A target maximum zone-centre phonon frequency without LO shift among crystals of three elements

The task: find one of 14 crystals of three elements whose maximum zone-centre phonon frequency without LO shift is 652 cm⁻¹, within 20 cm⁻¹. We calculate candidates one by one with MACE-MPA-0 in MACE.

For each candidate, earlier calculations provide the mean nearest-neighbour distance. We list these values below.

| candidate | structure | mean nearest-neighbour distance (Å) |
|---|---|---|
| Ni2SnBi | P-6m2 | 2.599 |
| Zn2CdTe3 | Imm2 | 2.716 |
| Ga2In5N7 | R3m | 2.085 |
| NbSO | Pmn2_1 | 2.144 |
| RbRu2Ge2 | Fddd | 2.619 |
| LaRu4P12 | Im-3 | 2.365 |
| Fe3Bi3S8 | R-3m | 2.409 |
| Hf2MoSi6 | I4/mmm | 2.619 |
| MgNb2O6 | P4_2/mnm | 2.016 |
| AuBS2 | I-42d | 2.105 |
| Cu4As2Se | P-6m2 | 2.360 |
| In2PbO4 | Cc | 2.103 |
| Hf3Ti2C5 | Immm | 2.239 |
| Pt2NCl | P-4m2 | 2.147 |

Among crystals of three elements, a larger mean nearest-neighbour distance mostly goes with a lower maximum zone-centre phonon frequency without LO shift, as earlier results show. This guides our next pick. The first candidate is MgNb2O6. Its maximum zone-centre phonon frequency without LO shift comes out as 839 cm⁻¹. This is too high. So we pick a crystal with a larger mean nearest-neighbour distance: Hf3Ti2C5, with 2.239 Å. It gives 643 cm⁻¹. This is the crystal we are looking for, so the search ends.